Which share of Pt replaced by Au gives Pt (fcc) a density of 18.6 g/cm³, to within 0.1 g/cm³? Runs with r2SCAN in VASP 6.6.1 settle the question. You can run the calculation only at 0, 25, 50, 75 and 100 %.

You start at 25 % and obtain 20.5 g/cm³. This lies too high. To learn which way the value moves, a second run at 75 % follows, giving 19.3 g/cm³. The result approaches the target without reaching it, so 100 % comes next and gives 18.6 g/cm³. The value is within the tolerance, and the search ends after three runs.